The aim is a crystal among 12 crystals that contain zirconium whose density is 5.828 g/cm³, within 0.090 g/cm³. The density is obtained with rigid-ion Morse in LAMMPS 22 Jul 2025 for one candidate after another. The table lists the known mean atomic mass of every candidate.

\begin{tabular}{lrr}
\hline
candidate & structure & mean atomic mass (u) \\
\hline
SrZrAl2O6 & R32 & 32.88 \\
Mg2ZrSnO6 & Fm-3m & 35.45 \\
SrCaZrTiO6 & P-42\_1m & 36.28 \\
Ca3ZrTi2O9 & P-3m1 & 30.08 \\
ZrSn3O8 & P2 & 47.95 \\
Zr2SiGeO8 & Cmmm & 34.26 \\
Sr2ZrSnO6 & Amm2 & 48.12 \\
Zr3SnO8 & R-3 & 43.36 \\
Zr3TiO8 & I4/mmm & 37.46 \\
ZrTiSiSnO8 & I-4m2 & 34.49 \\
ZrSn3O8 & I-42m & 47.95 \\
ZrO2 & P4\_2/mnm & 41.07 \\
\hline
\end{tabular}

Earlier data on crystals that contain zirconium show that the density is mostly higher where the mean atomic mass is higher. This holds for crystals that contain zirconium and directs the search. A first calculation for SrZrAl2O6 yields 5.251 g/cm³. The result falls short of the target. Zr3TiO8, whose mean atomic mass is higher at 37.46 u, follows and gives 5.766 g/cm³. This is the crystal that was looked for, and the search ends.